The task is to find, among 15 films with (110) faces, a crystal with an electron affinity of 3.064 eV, within 0.100 eV. Each candidate is calculated in turn with PBE in CP2K. The geometries used here come from an earlier relaxation with r2SCAN. Earlier calculations give the band gap of each candidate, listed below.

```json
[
  {"candidate": "LaSO(110)", "crystal structure": "Cmce", "film": "13.4 Å", "band gap (eV)": 1.700},
  {"candidate": "YAuSn(110)", "crystal structure": "half-Heusler", "film": "4.7 Å", "band gap (eV)": 0.401},
  {"candidate": "Si3Ge(110)", "crystal structure": "Cmcm", "film": "12.7 Å, H-capped", "band gap (eV)": 1.041},
  {"candidate": "Rb2SiF6(110)", "crystal structure": "Fm-3m", "film": "9.2 Å", "band gap (eV)": 6.553},
  {"candidate": "ZrCoBi(110)", "crystal structure": "half-Heusler", "film": "11.0 Å", "band gap (eV)": 0.147},
  {"candidate": "Ba2YTaO6(110)", "crystal structure": "Fm-3m", "film": "8.9 Å", "band gap (eV)": 2.206},
  {"candidate": "Li2SiO3(110)", "crystal structure": "Cmc2_1", "film": "13.7 Å", "band gap (eV)": 4.537},
  {"candidate": "SiO2(110)", "crystal structure": "I-42d", "film": "5.3 Å", "band gap (eV)": 4.508},
  {"candidate": "LiF(110)", "crystal structure": "rock salt", "film": "7.2 Å", "band gap (eV)": 6.107},
  {"candidate": "ScNiSb(110)", "crystal structure": "half-Heusler", "film": "4.3 Å", "band gap (eV)": 0.439},
  {"candidate": "AlAs(110)", "crystal structure": "–", "film": "14 Å, As at the surface", "band gap (eV)": 0.896},
  {"candidate": "Li2VO2F(110)", "crystal structure": "C2/m", "film": "7.9 Å", "band gap (eV)": 0.501},
  {"candidate": "AgGaS2(110)", "crystal structure": "I-42d", "film": "6.1 Å", "band gap (eV)": 2.028},
  {"candidate": "Rb2Se(110)", "crystal structure": "antifluorite", "film": "23.0 Å", "band gap (eV)": 1.546},
  {"candidate": "GaCuS2(110)", "crystal structure": "I-42d", "film": "7.5 Å", "band gap (eV)": 1.464}
]
```

For films with (110) faces, earlier results suggest a simple guide: a larger band gap usually comes with a smaller electron affinity. The first candidate is AlAs(110), with an electron affinity of 4.423 eV. We need to come down, so we try a larger band gap: SiO2(110) at 4.508 eV, which gives 3.069 eV. This is close enough, so the search ends with this crystal after two runs.